We search among 14 crystals that contain tantalum for a crystal with a shear modulus of 165.7 GPa, within 6.0 GPa. We calculate the shear modulus for one candidate at a time with PET-OMAD-S in UPET.

The following table collects the volume per atom of each candidate as obtained in earlier calculations.

```
candidate          volume per atom (Å³)
TaW2Si3Ge3 (Cm)                  14.465
TaNbMo4P6 (Cm)                   14.528
TaNb (CsCl type)                 17.607
TaNb3C4 (Pm-3m)                  11.004
ZrTiTaSi6 (P2)                   14.771
TaNb3As2N2 (Cm)                  13.805
HfTa2W2C5 (C2/m)                 10.875
TiTaVC3 (I4mm)                    9.922
Ta5C6 (P6_3/mcm)                 11.645
TaNb4P5 (P-6m2)                  15.515
TaB2 (P6/mmm)                     9.035
Ta3P2C (R32)                     14.145
Ta3Nb (Cmmm)                     17.645
Ta3Al2Si2C3 (R3m)                12.706
```

The choice of candidates follows a trend seen in earlier results for crystals that contain tantalum. In these, a larger volume per atom usually comes with a lower shear modulus.

For Ta3P2C, the first candidate, the calculation gives 116.8 GPa.

The result lies below the target, which points to TaNb3C4 with its smaller volume per atom of 11.004 Å³. It yields 137.8 GPa.

To bring the value up, we move to TaB2, which has a smaller volume per atom (9.035 Å³). Its result is 182.0 GPa.

A linear estimate from the last two results places the target near a volume per atom of 9.761 Å³. The nearest remaining candidate, TiTaVC3 with 9.922 Å³, yields 174.6 GPa.

A straight line through the last two results puts the target at a volume per atom of about 10.989 Å³. Of the remaining candidates, HfTa2W2C5 comes closest (10.875 Å³) and gives 154.7 GPa.

The search ends here without a match. Taken together with the rule that guides the search, the results so far place the wanted crystal at a volume per atom between 9.922 Å³ and 10.875 Å³, yet none of the untried candidates lies in that range. The closest result is that of TiTaVC3, with 174.6 GPa.